We want to find the share of Si replaced by B at which CdSiP2 (I-42d) has a maximum gap near the Fermi level of 1.15 eV, allowing 0.01 eV either way. Each run is a calculation with PBEsol in the unnamed code. Runs are available at 0, 6.25, 10 and 25 % and at no other settings.

To begin, we try 25 %. The result is 1.04 eV. The value from the first run, made at the end of the range, is too low. The remaining settings all lie on one side, so 10 % comes next. It yields 1.15 eV. This is within the tolerance of the target, so the search ends here after two runs.